### Finding the biaxial strain in the (100) plane at which Zn3CdSe4 (Pmm2) reaches a target mean nearest-neighbour distance

The mean nearest-neighbour distance of Zn3CdSe4 (Pmm2) depends on the biaxial strain in the (100) plane. Runs with PBE in VASP 6.6.1 are used to find where it comes to 2.543 Å, within 0.002 Å. Runs can only be done at 0, +1.2, +2.4 and +3.6 %. Nothing in between is available.

At +2.4 %, the first calculation yields 2.533 Å. We know that stretching a crystal usually moves its atoms apart. With the value so far too low, the next setting to try is +3.6 %. It gives 2.542 Å. This lies within the tolerance, and the search ends.